This example asks at which strain along [111] under uniaxial stress the volume per atom of K2SnCl6 (Fm-3m) equals 27.50 Å³, to within 0.02 Å³. We answer it by calculations in VASP 6.6.1 with PBEsol. Calculations are available only at the following settings: -1, 0, +1 and +2 %.

A first run at 0 % yields 27.34 Å³.

The value so far is too low. Since stretching a crystal usually gives it more volume, the next setting should lie on the side this indicates, so we try +1 %. It gives 27.50 Å³.

This lies close enough to the target, and we stop here.